We look for the biaxial strain in the (010) plane that brings the band gap of Li2HfMoO6 (C2) to 2.56 eV, allowing a deviation of 0.01 eV. The runs are PBE calculations carried out in CP2K 2026.2. Here the available settings are -2.4, -1.6, -0.8 and 0 %, and results exist for no others.

A first calculation at 0 % yields 2.65 eV. We started at one end of the available settings, and the value there is too high. Only the settings on the opposite side can help, so the next run uses -1.6 % and yields 2.56 eV. This is within the tolerance, so the search ends here after two runs.